You wanted to know at which biaxial strain in the (110) plane LiCl (rock salt) has a mean nearest-neighbour distance of 2.538 Å, to within 0.002 Å. I ran PBEsol in Quantum ESPRESSO 7.5 at several settings to find out. For the setting itself, the options are limited to -2, -1, 0, +1 and +2 %.

The run at 0 % came first, with 2.532 Å. With the current value too low, and given that stretching a crystal usually moves its atoms apart, the sensible next step was +2 %. It produced 2.544 Å. From a linear estimate through the last two runs, the target should be at about +1.0 %. At +1 %, the nearest available setting, the result was 2.538 Å. This lands close enough to the target of 2.538 Å, and the search ended after three runs.